r2SCAN calculations in VASP 6.6.1 locate the pressure that gives In2Si2O7 (C2/m) a band gap of 4.014 eV, within 0.020 eV. Before these runs, PBEsol relaxes each crystal structure. We can run calculations only at 0, 3, 6 and 12 GPa.

We start at 0 GPa and obtain 3.569 eV. The first run takes the outermost setting and undershoots the target. With settings available on one side only, 6 GPa comes next and produces 3.839 eV. A linear estimate from the last two results points to roughly 9.9 GPa, so the next run goes to 12 GPa, the closest available setting, and returns 4.021 eV. This is close enough to 4.014 eV to meet the tolerance, so no further runs follow.